For CeO2 (fluorite), the share of Ce replaced by Zr is varied until the volume per atom is within 0.1 Å³ of 11.6 Å³. The runs use r2SCAN in the unnamed code. No runs can be made at settings other than 0, 25, 75 and 100 %.

A first run at 25 % yields 12.8 Å³. This is above the target, and one run does not show which direction lowers it, so a second run is made at 100 %. It gives 11.0 Å³. The linear estimate from the last two runs is about 75 %. The closest setting that can be run is 75 %, and it gives 11.6 Å³. The result lies close enough to the target of 11.6 Å³, so no further run is needed.

For reference, all runs are tabulated below in the order of execution.

```json
[
  {"share replaced (%)": 25, "volume per atom (Å³)": 12.8},
  {"share replaced (%)": 100, "volume per atom (Å³)": 11.0},
  {"share replaced (%)": 75, "volume per atom (Å³)": 11.6}
]
```